**Finding a match for a given elastic constant C44 in crystals of space group I4_1/a**

Which of these 10 crystals of space group I4_1/a has an elastic constant C44 of 6.9 GPa, within 1.0 GPa? We calculate the elastic constant C44 one candidate at a time, using PET-OMAD-S in UPET. The candidates and their mean nearest-neighbour distance, as found in earlier calculations, are as follows.

\begin{tabular}{lr}
\hline
candidate & mean nearest-neighbour distance (Å) \\
\hline
BiVO4 & 1.84 \\
WPbS4 & 2.33 \\
LaAsO4 & 1.86 \\
WPbO4 & 1.93 \\
WPbSe4 & 2.45 \\
CaMoS4 & 2.31 \\
NiAu2O4 & 1.91 \\
NaReO4 & 1.87 \\
WAsSe4 & 2.58 \\
BiPO4 & 1.70 \\
\hline
\end{tabular}

In earlier results for crystals of space group I4_1/a, mean nearest-neighbour distance and elastic constant C44 mostly move in opposite directions. A larger mean nearest-neighbour distance points to a lower elastic constant C44. The next candidate is picked on that basis.

1. First candidate: NaReO4. Its elastic constant C44 is 12.6 GPa.
2. Too high. Next is a crystal with a larger mean nearest-neighbour distance: WPbO4, at 1.93 Å. It gives 21.2 GPa.
3. WPbO4 breaks the rule of thumb. Its result is further from the target, so the mean nearest-neighbour distance alone is not enough. The search continues. A larger mean nearest-neighbour distance should lower the result, so CaMoS4 (2.31 Å) is calculated next, giving 16.4 GPa.
4. Too high, so we look for a larger mean nearest-neighbour distance. WPbSe4 has 2.45 Å. It gives 9.1 GPa.
5. A straight line through the last two results puts the target at a mean nearest-neighbour distance of about 2.49 Å. Of those left, WAsSe4 comes nearest (2.58 Å). It gives 7.4 GPa.

That matches the target of 6.9 GPa. This is the crystal sought.